Using PBEsol in the unnamed plane-wave code, I looked for the thickness of a film with (100) faces at which the mean nearest-neighbour distance of NiSi (Pmmn) equals 2.312 Å to within 0.001 Å. Only the following settings could be computed: 4.4, 8.8, 13.3 and 17.7 Å.

I started at 13.3 Å and got 2.304 Å.

That is too low, and one run does not tell me which way to go, so I tried 17.7 Å next. It gives 2.312 Å.

That result lies within the tolerance, so two runs were all it took.